The question is which of 13 films with (110) faces reaches an electron affinity of 0.8 eV, give or take 0.2 eV. Each candidate gets its own PBE+D3(BJ) calculation in GPAW 26.7.0. The geometries come from an earlier relaxation with PBEsol.

The table below collects the band gap of the candidates, as found in earlier calculations.

```
candidate     crystal structure             film  band gap (eV)
GaP(110)            zinc blende            5.8 Å          0.414
InP(110)            zinc blende           12.5 Å          1.132
C(110)                  diamond  7.5 Å, H-capped          2.152
K2SiF6(110)               Fm-3m           11.5 Å          6.891
GaCuSe2(110)              I-42d            5.9 Å          0.619
AlP(110)            zinc blende           17.4 Å          1.142
CsCl(110)             CsCl type           17.2 Å          4.496
MgSiN2(110)               I-42d            9.8 Å          2.665
BeSe(110)           zinc blende           10.9 Å          2.332
SiO2(110)                rutile            5.9 Å          4.226
KF(110)               rock salt           20.6 Å          4.712
AlSb(110)           zinc blende           13.1 Å          0.658
MgCdTe2(110)              I-42d           11.4 Å          1.942
```

In films with (110) faces, the trend from earlier results is that the electron affinity is mostly smaller where the band gap is larger. We'll let that guide the choice. First up is InP(110): 4.1 eV. Since the result is above the target, we pick KF(110) with its larger band gap of 4.712 eV. That gives 0.9 eV. That matches the target of 0.8 eV within the tolerance, so this crystal is the one we wanted.